At which pressure does the lattice parameter b of Mg7ZnO8 (P2/m) come to 2.9751 Å, within a tolerance of 0.0010 Å? This is established through calculations with rigid-ion Morse using LAMMPS 22 Jul 2025. The set of permitted settings comprises 0, 1.5, 3 and 4.5 GPa and nothing beyond these.

The starting point is 0 GPa, which gives 2.9917 Å. It is known that pressure usually shortens the lattice parameters. As the value at this stage is too high, the search proceeds to 3 GPa, which gives 2.9750 Å. The target is thereby reached within the tolerance, and the search closes after two runs. The exact target of 2.9751 Å would, according to interpolation between the runs, be attained at about 2.98 GPa.